The search covers 10 crystals of four elements, with a band gap of 3.4 eV, within 0.1 eV, as the aim. One candidate at a time is calculated with PBEsol in CP2K. The table below lists the formation energy of every candidate, taken from earlier calculations.

\begin{tabular}{lr}
\hline
candidate & formation energy (eV/atom) \\
\hline
HfWN2O2 (Pc) & -1.981 \\
TaPbP2Cl (Ima2) & -0.379 \\
MnNiRuGe (F-43m) & -0.176 \\
Cs2SnPbCl6 (P4/m) & -1.564 \\
NiPtSiGe (P2\_1/m) & -0.528 \\
CdCu2GeSe4 (I-42m) & -0.296 \\
SrSnCO (P3m1) & -0.712 \\
BaZr2PbO6 (P4/mmm) & -2.952 \\
CoAg2SnS4 (I-42m) & -0.218 \\
In2SiGeO7 (Cm) & -1.905 \\
\hline
\end{tabular}

For crystals of four elements, earlier results show that a higher formation energy mostly goes with a smaller band gap, and this guides the choice.

The first candidate is HfWN2O2, with a band gap of 0.9 eV.

Since the result is too low, BaZr2PbO6 is taken next, with its lower formation energy of −2.952 eV/atom. It gives 3.4 eV.

This crystal matches the target, and the search ends here.